## Which of the crystals of space group C2 has the wanted band gap?

Here the question is which of 8 crystals of space group C2 reaches a band gap of 4.0 eV, within 0.2 eV. The candidates are calculated with WC in SIESTA, one at a time. The crystal structures were relaxed beforehand with r2SCAN, a different method from the one used for these values.

For each candidate we already know the mean atomic mass, as the following table shows.

| candidate | mean atomic mass (u) |
|---|---|
| La3Y3Nb2O14 | 50 |
| LuYTa2O8 | 63 |
| ZrTiNb4N6 | 50 |
| ZnCu3SiSn3P8 | 56 |
| YSc2AlSi4O14 | 25 |
| TiTaSi2Ge2 | 72 |
| CuAsN2 | 42 |
| ScAlSi2O7 | 22 |

Since earlier results for crystals of space group C2 show that a higher mean atomic mass mostly goes with a smaller band gap, we can use the mean atomic mass to guide the choice.

The first candidate is ZnCu3SiSn3P8, with a band gap of 0.0 eV.

As the value falls short of the target, a crystal with a lower mean atomic mass is chosen next. This is ScAlSi2O7, at 22 u, and the result is 4.5 eV.

A straight line through the last two results puts the target at a mean atomic mass of about 26 u. Of the remaining candidates, YSc2AlSi4O14 comes nearest, with 25 u, and gives 4.1 eV.

This matches the target within the tolerance, so this crystal is the one we were looking for.